# Screening crystals that contain manganese for their degree of spin polarisation near the Fermi level

This section describes a search among 8 crystals that contain manganese for a degree of spin polarisation near the Fermi level of 27 %, allowing 2 %. Candidates are calculated one at a time with rSCAN in VASP.

The mean atomic mass of each candidate is already known and is listed in the table below.

```
candidate  structure  mean atomic mass (u)
MnInCo2      Heusler                  71.9
MnPd2Sb      Heusler                  97.4
Mn3GaN         Pm-3m                  49.7
MnCo2Pb      Heusler                  95.0
MnSi           P2_13                  41.5
MnAu2         I4/mmm                 149.6
MnCo2Sn      Heusler                  72.9
MnNi2Sb      Heusler                  73.5
```

We know from earlier results that, within crystals that contain manganese, a higher mean atomic mass usually comes with a lower degree of spin polarisation near the Fermi level, and we let this guide the choice.

We begin with MnInCo2, whose degree of spin polarisation near the Fermi level comes out at 57 %. We are above the target, so a crystal with a higher mean atomic mass comes next. For MnAu2, with 149.6 u, the value is 13 %. This is too low, so the next candidate should have a lower mean atomic mass. We take MnPd2Sb, with a mean atomic mass of 97.4 u, and obtain 10 %. With MnPd2Sb the value moves away from the target, which shows that the mean atomic mass is not the only factor. We carry on with the search. We are below the target, so a crystal with a lower mean atomic mass comes next. For MnCo2Sn, with 72.9 u, the value is 27 %. The search ends with MnCo2Sn, whose value of 27 % meets the target after four runs.